### SiGe3 (R3m): finding the biaxial strain in the (11-20) plane that gives the wanted mean nearest-neighbour distance

Target: a mean nearest-neighbour distance of 2.4304 Å for SiGe3 (R3m), within 0.0030 Å. To get there, the biaxial strain in the (11-20) plane is changed and each run is calculated in SevenNet with SevenNet-0. Calculations are limited to -2.4, -1.2, 0, +1.2 and +2.4 %.

Beginning with 0 %, the value comes out at 2.4371 Å. So far the value is too high. Known from physics: stretching a crystal usually moves its atoms apart. Next run uses −1.2 % and gives 2.4220 Å. Neighbouring settings −1.2 % and 0 % bracket 2.4304 Å, and neither result is within the tolerance. So no setting is found. 0 % comes closest with 2.4371 Å. Interpolating linearly gives about −0.5 % for the target.